# Which pressure brings AlGaB2N4 (R3m) to the wanted maximum zone-centre phonon frequency without LO shift?

At which pressure does the maximum zone-centre phonon frequency without LO shift of AlGaB2N4 (R3m) come to 1183 cm⁻¹, within 2 cm⁻¹? We run r2SCAN calculations in VASP to find out. At present the workflow accepts just the settings 0, 3, 6 and 9 GPa.

We begin with a run at 0 GPa, which gives 1162 cm⁻¹. At the outermost setting the first run gives a value that is too low. The remaining candidates all lie on one side, and the next run, with 3 GPa, gives 1173 cm⁻¹.

A straight line through the last two runs reaches the target at about 5.7 GPa. The nearest available setting is 6 GPa, and it gives 1183 cm⁻¹. This lies within the tolerance, and the search closes after three runs.